## Screening crystals of space group Fd-3m for a target band gap

This section reports on a search among 9 crystals of space group Fd-3m for one with a band gap of 2.82 eV, with a tolerance of 0.20 eV. Each candidate is calculated in turn with rev-vdW-DF2 in VASP 6.6.1.

For each candidate, the mean nearest-neighbour distance has been determined in earlier calculations. These values are as follows.

```
candidate  mean nearest-neighbour distance (Å)
Bi2O3                                    2.143
Sb2O3                                    2.016
As2O3                                    1.835
SnS2                                     2.591
CrS2                                     2.339
MoO2                                     2.048
CrSe2                                    2.481
MnS2                                     2.322
P2O3                                     1.671
```

Earlier results for crystals of space group Fd-3m show that those with a larger mean nearest-neighbour distance mostly have a smaller band gap, and this guides the choice of candidates.

The search started from P2O3, for which the calculated band gap is 4.10 eV.

As the value is too high, the search moved to a larger mean nearest-neighbour distance, taking As2O3 (1.835 Å). The outcome was 4.02 eV.

The result lies above the target. Accordingly, MoO2 was selected, whose mean nearest-neighbour distance of 2.048 Å is larger. Its calculation yielded 0.00 eV.

The last result is too low, so a crystal with a smaller mean nearest-neighbour distance was taken next: Sb2O3, with a mean nearest-neighbour distance of 2.016 Å. It gave 2.92 eV.

As this agrees with the target of 2.82 eV, the crystal in question is the one sought, found after four runs.